## Searching crystals of space group Pmm2 for a wanted volume per atom

I am searching 11 crystals of space group Pmm2 for a volume per atom of 12.4 Å³, within 0.6 Å³, calculating one candidate at a time with WC in SIESTA 5.4.2. Candidates with their mean atomic mass, known in advance:

```
candidate    mean atomic mass (u)
GaIn3N4                     58.78
Ni4Si3Sn                    54.72
Pb4TeSe2S                  143.30
ZrTi3Si2Ge2                 54.53
Sc3GaN4                     32.58
Ge4TeSe2S                   76.02
In2B2AsP3                   52.39
HfTi3Si2Ge2                 65.44
Sn4TeSe2S                   99.06
ZnAg6Si                     92.59
Ag3Au3Sn2                  143.99
```

For crystals of space group Pmm2, earlier results suggest that when the mean atomic mass is higher, the volume per atom is mostly larger as well. That guides my next pick. The first candidate is Sn4TeSe2S, and its volume per atom comes out as 27.6 Å³. That is too high, so next is a crystal with a lower mean atomic mass: Sc3GaN4, at 32.58 u. It gives 12.8 Å³. This is within tolerance, so the search ends here after two runs.